### Search among crystals that contain cobalt for a given minimum optical phonon frequency

A minimum optical phonon frequency of 131.7 cm⁻¹, with a tolerance of 3.0 cm⁻¹, is to be found among 12 crystals that contain cobalt. Each candidate is calculated separately with PBE in VASP. For each candidate, volume per atom is already known from earlier calculations and is listed here:

| candidate | structure | volume per atom (Å³) |
|---|---|---|
| FeCo2Si | Heusler | 11.1 |
| NbAlCoNi | P4mm | 13.0 |
| In3CoCu | P3m1 | 18.8 |
| Al2CoPt | P4/mmm | 13.2 |
| Na2LiCo3O6 | C2/m | 9.2 |
| TiAl2Co | P3m1 | 14.7 |
| AlCo2Ir | P4/mmm | 12.3 |
| NbCo2Ni | P4/mmm | 12.6 |
| Fe2CoPd | P4/mmm | 12.7 |
| CdCo2Hg | Heusler | 15.6 |
| TiVMnCo | P4mm | 12.5 |
| MnCo3 | Pmmm | 10.7 |

Since earlier results for crystals that contain cobalt show that a lower minimum optical phonon frequency is mostly found together with a larger volume per atom, the candidates were chosen accordingly.

A first calculation for TiVMnCo yields 162.7 cm⁻¹.

Too high a value is obtained, so the search moves to a larger volume per atom. CdCo2Hg, at 15.6 Å³, gives 131.0 cm⁻¹.

This crystal is thus the one that was sought, found after two runs.